Search over strain along [1-100] under uniaxial stress for a target volume per atom of SiC (P6_3mc)

This search looks for the strain along [1-100] under uniaxial stress at which SiC (P6_3mc) reaches a volume per atom of 10.68 Å³, within 0.01 Å³. I ran the calculations with non-SCC DFTB in DFTB+ 25.1. I can only run calculations at the following settings: 0, +0.8, +1.6 and +2.4 %.

At +0.8 %, the first result was 10.61 Å³.

The value so far is too low. Since stretching a crystal usually gives it more volume, I moved to +2.4 %, which gave 10.75 Å³.

A straight line through the last two runs reaches the target at about +1.60 %. The nearest available setting is +1.6 %, which gave 10.68 Å³.

The result lies within the tolerance of the target, so no further runs are needed.